**Screening of films that contain hydrogen for a target electron affinity**

Question: which of 14 films that contain hydrogen has an electron affinity of 2.44 eV, within 0.10 eV? The electron affinity is calculated with PBE in GPAW 26.7.0, one candidate at a time. The band gap of each candidate, known from earlier calculations, is listed below.

| candidate | crystal structure | film | band gap (eV) |
|---|---|---|---|
| Li2PdH4(101) | I4/mmm | 14.7 Å | 1.65 |
| Ge5Sn5H4(110) | – | 11 Å, H-capped, H at the surface | 0.33 |
| SrH2(111) | – | 10 Å, H at the surface | 1.70 |
| SrCaH4(100) | Pmn2_1 | 3.7 Å | 3.37 |
| RbBH4(001) | – | 10 Å, H at the surface | 5.60 |
| LiHF2(11-20) | R-3m | 4.6 Å | 7.18 |
| Na4H3F(110) | P4/mmm | 4.8 Å | 3.28 |
| Rb2KScH6(110) | Fm-3m | 6.5 Å | 3.02 |
| LiMgH3(11-20) | R3c | 5.0 Å | 2.99 |
| RbH(001) | rock salt | 15.1 Å | 2.91 |
| GeSnH(110) | – | 9 Å, H-capped, H at the surface | 0.57 |
| SrGaSiH(11-20) | P3m1 | 8.4 Å | 0.70 |
| CsKH2(001) | – | 11 Å, Cs at the surface | 1.21 |
| Na3HF2(100) | C2/m | 5.0 Å | 3.22 |

Trend for films that contain hydrogen from earlier results: larger band gap, mostly smaller electron affinity. The search follows this trend. Starting with RbH(001) gives 0.54 eV. The value is below the target. The next candidate, Ge5Sn5H4(110), has a smaller band gap (0.33 eV) and gives 4.16 eV. From the last two results, a linear estimate places the target at a band gap of about 1.56 eV. The candidate nearest to this is Li2PdH4(101), with a band gap of 1.65 eV. It gives 3.80 eV. The value is above the target. The next candidate, SrH2(111), has a larger band gap (1.70 eV) and gives 2.48 eV. With a deviation from 2.44 eV inside the tolerance, this crystal is the one sought.